# Search for the share of Cd replaced by Mg at which ZnCd3Te4 (Cm) reaches a set effective hole mass

Using GPAW with PBEsol, I determine at which share of Cd replaced by Mg the effective hole mass of ZnCd3Te4 (Cm) is 0.42 mₑ, to within 0.01 mₑ. The protocol allows runs at 0, 33.3, 66.7 and 100 % and at no other settings.

My first calculation is at 0 %, with a result of 0.18 mₑ. 66.7 % is my second choice: the first run sat at one end of the available settings and returned a value that was too low, so the remaining options all lie on one side. The run with 66.7 % gives 0.35 mₑ. Drawing a straight line through the last two runs puts the target at roughly 94 %. I take 100 %, the nearest available, and get 0.42 mₑ. This is close enough to 0.42 mₑ, so no further run is needed.